## Finding a wanted band gap among crystals that contain tin

Which of 15 crystals that contain tin has a band gap of 2.6 eV, within 0.1 eV? You calculate the band gap for one candidate at a time with LDA+U in SIESTA. Before these calculations, another method, PBEsol, relaxed the structures. For each candidate you already know the mean atomic mass, as listed here.

```
candidate	structure	mean atomic mass (u)
TiSnPb2O6	P4/mmm	67.70
Mg4ZrSnO8	P2/m	31.08
Ti2SnPb3O9	Pmm2	65.34
Mg4GeSnO8	P2/m	29.75
Mg2TiSnO6	R3	31.12
SnO2	P3_221	50.24
Mg4HfSnO8	P2/m	37.32
SnSiO3	R32	38.96
TiSnPb2O6	Pmm2	67.70
HfSi2SnO8	I-4m2	40.11
Ba2TiSnO6	Pmm2	53.72
Si2SnO6	C222	30.10
Mg4TiSnO8	P2/m	27.98
Ca2TiSnO6	Pmm2	34.27
BaSn2PbO6	I4mm	67.79
```

We pick candidates with a simple rule that holds for crystals that contain tin: a higher mean atomic mass usually comes with a smaller band gap.

For Mg4TiSnO8, the first candidate, you obtain 3.1 eV.

Since the value exceeds the target, Ca2TiSnO6 comes next, with a higher mean atomic mass of 34.27 u. It gives 2.6 eV.

The value is close enough to 2.6 eV, so this crystal is the answer.